Lattice parameter a of Ga4SeS3 (P3m1) and the pressure required for a given value

At what pressure does the lattice parameter a of Ga4SeS3 (P3m1) reach 3.6223 Å, within 0.0040 Å? Calculations with PBE+D3(BJ) in GPAW are used to answer this. The settings open to calculation are restricted to 0, 1, 2 and 4 GPa.

Starting at 0 GPa, one obtains 3.6496 Å. Given that pressure usually shortens the lattice parameters, a value that is too high points towards 2 GPa. The run at that setting gives 3.6110 Å. Linear estimation from the last two runs suggests 1.4 GPa. Taking the nearest available setting, 1 GPa, one obtains 3.6296 Å. Settings 1 GPa and 2 GPa, which are neighbours, give results either side of 3.6223 Å, and neither lies within the tolerance, so no setting is found. The closest result is that of 1 GPa, namely 3.6296 Å. A straight-line estimate puts the target at about 1.4 GPa.